# Memo: which of the crystals of space group C222 meets the wanted formation energy

Out of 13 crystals of space group C222, I want one whose formation energy comes to -1.0638 eV/atom within 0.1000 eV/atom. The calculations use r2SCAN in VASP 6.6.1, and I do them for one candidate at a time. For each candidate, the mean nearest-neighbour distance is known from earlier calculations:

```
candidate     mean nearest-neighbour distance (Å)
ZnBe2Br6                                    2.216
ZrHfNb2O8                                   2.044
AuPdBi8                                     2.928
HfTi2VSi4Ge4                                2.562
AlGaIn4Bi4P2                                2.682
ZnBeCd3Te4Se                                2.596
ZrTaW2Si8                                   2.520
Ti2TaCo6                                    2.443
In5Pb3                                      3.233
Al2B4PN5                                    1.709
Hf3WO8                                      2.037
Ti2NbVO8                                    1.952
Al2B4P5N                                    1.928
```

I picked the candidate using earlier results for crystals of space group C222, where the formation energy is mostly higher when the mean nearest-neighbour distance is larger. First run: Ti2NbVO8, giving -3.0824 eV/atom. Below the target, so next comes AlGaIn4Bi4P2, whose mean nearest-neighbour distance is larger at 2.682 Å. It gives -0.1008 eV/atom. Linear estimate from the last two results: a mean nearest-neighbour distance of about 2.446 Å. Nearest remaining candidate: Ti2TaCo6, with 2.443 Å. Result: -0.0472 eV/atom. This is against the rule of thumb: Ti2TaCo6 lies further from the target than before. Other factors besides mean nearest-neighbour distance play a part, so I keep searching. Since the result is above the target, I picked a crystal with a smaller mean nearest-neighbour distance: ZrHfNb2O8, at 2.044 Å. It gives -3.2207 eV/atom. A straight line through the last two results puts the target at a mean nearest-neighbour distance of about 2.315 Å. Of the remaining candidates, ZnBe2Br6 comes nearest (2.216 Å), and it gives -1.0941 eV/atom. That is within tolerance of the target, so this is the crystal the search was for.